This search looks for the strain along [110] under uniaxial stress at which the volume per atom of YSc2InN4 (I4/mmm) hits 12.74 Å³ to within 0.01 Å³, using PBE as implemented in VASP. Calculations can be done at -2.4, -1.6, -0.8 and 0 %, and at no other setting.

We start at 0 % and get 12.80 Å³. The value so far is too high. Since stretching a crystal usually gives it more volume, the next setting to try is −0.8 %, which gives 12.74 Å³. The result lies within the tolerance, and we stop the search at this point.